The question addressed was at which biaxial strain in the (100) plane the volume per atom of SiO2 (rutile) attains 7.774 Å³, within 0.020 Å³. It was answered by LDA calculations performed with SIESTA 5.4.2. The accessible settings are restricted to -2, -1, 0, +1 and +2 %, and no runs are possible at any other value.

The starting point was −2 %, for which 7.527 Å³ was found. A value that is too low has been obtained up to this point. Since stretching a crystal usually gives it more volume, the setting 0 % is selected next, and the result is 7.688 Å³.

According to a straight line through the last two runs, the target lies at about +1.1 %. The closest setting available, +1 %, gave 7.772 Å³. This lies within the tolerance, and the search is ended.